The biaxial strain in the (001) plane required for a target density of SrF2 (fluorite)

For SrF2 (fluorite), the biaxial strain in the (001) plane is sought at which the density comes to 4.505 g/cm³ within 0.007 g/cm³. The runs use PBEsol in Quantum ESPRESSO 7.5. Calculations are available only at the following settings: -2.4, -1.6, -0.8 and 0 %.

The first run, at 0 %, gives 4.372 g/cm³. It is known that stretching a crystal usually lowers its density. As the value is too low, the search moves to -1.6 % and obtains 4.461 g/cm³. By a linear estimate, the target lies at about -2.39 %. The next run uses the nearest available setting, -2.4 %, and gives 4.506 g/cm³. With this value inside the tolerance, the search is complete after three runs.